Searching crystals of the NiAs type for a target lattice parameter a

Goal: find, among 8 crystals of the NiAs type, a crystal whose lattice parameter a is 4.034 Å within 0.050 Å. Calculations use MACE-MPA-0 in MACE, one candidate at a time. Already available for every candidate is the mean atomic mass, listed here.

| candidate | mean atomic mass (u) |
|---|---|
| WP | 107.41 |
| CuBi | 136.26 |
| TaP | 105.96 |
| MnTe | 91.27 |
| NiBi | 133.84 |
| PtBi | 202.03 |
| PdBi | 157.70 |
| NbRh | 97.91 |

Earlier results for crystals of the NiAs type show that those with a higher mean atomic mass mostly have a larger lattice parameter a. This guides the choice among the candidates. First candidate: PdBi, with a lattice parameter a of 4.335 Å. The result lies above the target, so the search moves to a lower mean atomic mass. NiBi, at 133.84 u, gives 4.169 Å. The two most recent results, joined by a straight line, point to a mean atomic mass of roughly 114.44 u. WP, with 107.41 u, is the nearest remaining candidate, and its calculation gave 3.197 Å. The search ends here with no match after three runs. Going by the results so far and the rule that guided the search, the wanted crystal should have a mean atomic mass between 107.41 u and 133.84 u, but none of the untried candidates falls in that range. The closest result was for NiBi, at 4.169 Å.